The question was at which pressure the density of TiSnS4 (P-3m1) reaches 4.189 g/cm³, within 0.010 g/cm³. It was answered by calculations with PBE+D3(BJ) in VASP 6.6.1. Runs can only be carried out at the following settings: 0, 1, 2 and 3 GPa.

The search was started at 0 GPa, where 3.995 g/cm³ was obtained. Because the result so far was too low and pressure raises the density, 2 GPa was chosen next. It gave 4.191 g/cm³. The tolerance is met by this value, so the search was concluded.